For CsSrCl3 (Cmcm), we seek the biaxial strain in the (100) plane at which the effective hole mass comes to 1.51 mₑ within 0.01 mₑ, using PBEsol calculations in GPAW 26.7.0. Calculations are available only at -0.75, 0, +0.75 and +1.5 %, so the answer must be chosen from these settings.

A first calculation at 0 % yields 1.59 mₑ. The value is too high so far, and the direction of change is not yet known, so +1.5 % is tried next. The result is 1.77 mₑ. The last two points, joined by a straight line, meet the target at roughly −0.67 %. The closest available setting is −0.75 %, with a result of 1.51 mₑ. With this result inside the tolerance, the search stops.